Using PBE+D3 in SIESTA, I calculate the electron affinity of one candidate at a time until one of 9 films that contain aluminium reaches 4.684 eV, within 0.050 eV. All structures come from an earlier relaxation with PBEsol.

I start from the band gap of each candidate, known from earlier calculations:

```
candidate,crystal structure,film,band gap (eV)
AlGaInSb3(100),Imm2,8.9 Å,0.723
Al2Ga2InP5(100),Imm2,7.8 Å,1.114
AlBN2(11-20),R3m,8.5 Å,2.361
InAlN2(11-20),P3m1,9.9 Å,1.141
GaAlAs2(11-20),P3m1,10.0 Å,1.372
AlGa2P3(100),I-4m2,5.8 Å,0.406
AlGa4N5(10-10),–,"14 Å, Al at the surface",1.813
AlInCdO4(11-20),R3m,5.0 Å,0.993
Al3Ga2As3P2(100),Imm2,4.0 Å,1.857
```

Among films that contain aluminium, a larger band gap mostly goes with a smaller electron affinity, as earlier results show. This tells me which candidate to try. For AlBN2(11-20), the first crystal I calculate, the result is 2.608 eV. That is too low, so I turn to a crystal with a smaller band gap: AlGaInSb3(100), whose band gap is 0.723 eV. It gives 3.739 eV. To bring the value up, I go to a crystal with a smaller band gap: AlGa2P3(100) (0.406 eV). It gives 4.995 eV. Here the search comes to an end with no crystal found. Everything I have computed, read together with the rule I followed, points to a band gap between 0.406 eV and 0.723 eV. None of the candidates I have left untried lies there. The closest value came from AlGa2P3(100), with 4.995 eV.